I looked for a minimum optical phonon frequency of 40.90 cm⁻¹, within 3.00 cm⁻¹, among 11 crystals of space group Pmm2. Each candidate was calculated in turn, using PET-OMAD-S in UPET.

Here is the bulk modulus of each candidate from earlier calculations.

| candidate | bulk modulus (GPa) |
|---|---|
| Al2Ga2PN3 | 149.8 |
| Al8CuRuMo2 | 110.3 |
| NbWSiGe | 175.3 |
| Ge5C7 | 182.0 |
| TaNb5P6 | 178.4 |
| Nb2W2Si3Ge | 183.0 |
| HfNb2MoAs4 | 153.2 |
| TaNbSiGe | 167.5 |
| VWSi2 | 200.9 |
| PtIrW2 | 327.1 |
| Si2Ge3Sn3 | 55.8 |

For crystals of space group Pmm2, earlier results show a clear trend. A higher bulk modulus usually means a higher minimum optical phonon frequency. So I picked candidates with that in mind. The first candidate was PtIrW2. Its minimum optical phonon frequency came out at 89.33 cm⁻¹. The result was above the target. So I went to a lower bulk modulus and chose VWSi2 (200.9 GPa). That gave 144.39 cm⁻¹. With VWSi2 the result moved the wrong way. So bulk modulus isn't the only factor. I continued from there. Being above the target, this pointed towards a lower bulk modulus, so I took Si2Ge3Sn3 next, with a bulk modulus of 55.8 GPa, and got 39.39 cm⁻¹. This one fits, so I stopped here.